# Selecting from crystals that contain indium by their effective electron masses

The target is an effective electron mass of 0.100 mₑ, with a tolerance of 0.020 mₑ, and the candidates are 15 crystals that contain indium. Their effective electron mass is calculated one by one with PBEsol in CP2K 2026.2. All structures entering these calculations had previously been relaxed with r2SCAN.

Earlier calculations give the band gap for each candidate, as shown in the following table.

```
candidate              band gap (eV)
ScInB2S6 (R-3)                 1.162
In4Te5S (Cm)                   0.444
Al2In3As3P2 (Cm)               0.755
InPO4 (P3_121)                 3.073
AlGa2In3P6 (Pm)                1.021
Cs2InAgClF5 (I4mm)             1.790
Rb2InAgCl6 (Fm-3m)             0.783
Sc4InN5 (Immm)                 0.523
Al2In3As3P2 (R3m)              0.554
InPO4 (I4_1/amd)               2.967
LaMgInO4 (I4mm)                1.397
In4Te5O (Cm)                   0.562
LuYIn2O6 (Imm2)                1.868
Sc2AlInO6 (R3)                 3.826
Cs2InAgCl4F2 (I4/mmm)          1.203
```

Earlier results for crystals that contain indium indicate that a larger band gap mostly goes together with a larger effective electron mass. The choice of candidates was based on this.

1. Starting with Al2In3As3P2 (Cm), the calculated effective electron mass is 0.060 mₑ.
2. This is too low, so a crystal with a larger band gap is tried next: AlGa2In3P6, whose band gap is 1.021 eV. It gives 0.090 mₑ.

This crystal is therefore the one that was sought, found after two runs.